We want the biaxial strain in the (0001) plane at which GeSnTe2 (R-3m) has a density of 6.23 g/cm³, give or take 0.01 g/cm³. I used r2SCAN in GPAW to find it. At the moment the only settings I can compute are -0.8, 0, +0.8 and +1.6 %.

I started at +0.8 %. That gives 6.29 g/cm³.

The current value is too high. The relevant fact here is that stretching a crystal usually lowers its density. Following it, the next setting is +1.6 %. That run gives 6.23 g/cm³.

This one is within the tolerance. The search is finished.